Calculations with PBEsol+D3(BJ) in SIESTA determine the pressure at which the lattice parameter a of InP (zinc blende) comes to 5.81 Å, within 0.01 Å. Settings other than 0, 2, 4 and 8 GPa are not available.

Starting at 0 GPa gives 5.85 Å.

Because pressure usually shortens the lattice parameters, a value that is too high calls for a move to 4 GPa. That setting gives 5.76 Å.

The last two runs, joined by a straight line, reach the target at about 1.8 GPa. The run at 2 GPa, the nearest setting, yields 5.80 Å.

The target 5.81 Å is met within the tolerance, which ends the search after three runs.